The aim was to find which of 13 crystals that contain ruthenium had a density of 12.85 g/cm³, within 0.20 g/cm³. The density was calculated with PBEsol in the unnamed plane-wave code, one candidate at a time.

Each candidate was listed with its mean atomic mass, which was known beforehand.

<table>
<tr><th>candidate</th><th>structure</th><th>mean atomic mass (u)</th></tr>
<tr><td>InRuPb</td><td>Imma</td><td>141.0</td></tr>
<tr><td>PtRu3</td><td>P-6m2</td><td>124.6</td></tr>
<tr><td>Al2Ru</td><td>CdI2 type</td><td>51.7</td></tr>
<tr><td>NiIr2RuSi8</td><td>Cmmm</td><td>64.1</td></tr>
<tr><td>PdRuSi2</td><td>P2_1</td><td>65.9</td></tr>
<tr><td>Sr2HfRuO6</td><td>P4/mmm</td><td>55.1</td></tr>
<tr><td>FeRu5Sn6</td><td>C2/m</td><td>106.1</td></tr>
<tr><td>Ti3Ru2Mo</td><td>P4/mmm</td><td>73.6</td></tr>
<tr><td>Co3IrRu2</td><td>P-3m1</td><td>95.2</td></tr>
<tr><td>Ti4NbRu5</td><td>P4/m</td><td>79.0</td></tr>
<tr><td>NbCoRu</td><td>Imma</td><td>84.3</td></tr>
<tr><td>RuMo3N4</td><td>P-6m2</td><td>55.6</td></tr>
<tr><td>CoRuMo2</td><td>P4/mmm</td><td>88.0</td></tr>
</table>

Among crystals that contain ruthenium, a higher mean atomic mass had mostly gone with a higher density in earlier results, and the candidates were chosen accordingly. The first candidate, PtRu3, gave a density of 15.02 g/cm³. The value lay above the target. Co3IrRu2, with a lower mean atomic mass of 95.2 u, was calculated next and gave 12.91 g/cm³. This crystal met the tolerance, and the search stopped after two runs.